Our question concerns NbP (WC type): what biaxial strain in the (0001) plane brings its strain normal to the plane to 0.6 %, give or take 0.1 %? To find out, we run PET-MAD-S 1.6 calculations in UPET. You are limited to the settings -1.5, -0.75, +0.75 and +1.5 %, and no runs can be made at values in between.

The first calculation, at +0.75 %, yields −0.5 %. Since the value is too low and a crystal that is stretched in a plane usually gets thinner across it, there is no need to test settings on the other side. The next run, at −0.75 %, produces 0.5 %. Since the value now falls within the tolerance, no further runs are needed, and the search finishes after two runs.